Here the share of Ag replaced by Cu is varied until the calculated lattice parameter a of InAgS2 (Ama2) lies within 0.020 Å of 7.893 Å. All runs use PBEsol in VASP 6.6.1. No runs can be made between the listed settings, which are 0, 25, 50, 75 and 100 %.

The search begins at 100 %, where the calculation gives 7.759 Å. With the starting setting at the edge of what is available and its result below the target, the search can only proceed in one direction. It moves to 50 %, where the calculation returns 7.937 Å. The target lies between the results at 50 % and 100 %, so the next run is at 75 %, between the two. It gives 7.881 Å. This meets the target of 7.893 Å: at 75 % the value is 7.881 Å, after three runs in total.

All of these runs are collected in the following table, in the sequence in which they were carried out.

| share replaced (%) | a (Å) |
|---|---|
| 100 | 7.759 |
| 50 | 7.937 |
| 75 | 7.881 |